### Tuning the minimum optical phonon frequency of Th2SbN2 (I4/mmm) by biaxial strain in the (001) plane

The question is which biaxial strain in the (001) plane brings the minimum optical phonon frequency of Th2SbN2 (I4/mmm) to 70.85 cm⁻¹, within 0.40 cm⁻¹. It is answered by r2SCAN calculations carried out with the unnamed plane-wave code. Runs are available at -3, -2, -1 and 0 % and at no intermediate or further settings.

The first calculation is done at 0 % and gives 62.13 cm⁻¹. With the first run at the edge of the range giving too low a value, the search could only move in one direction. −2 % was therefore used next and gave 68.07 cm⁻¹. A linear estimate based on the last two runs gives −2.9 %. This is rounded to the nearest available setting, −3 %, which gives 70.68 cm⁻¹. This is sufficiently close to the target of 70.85 cm⁻¹, so the search ends after three runs.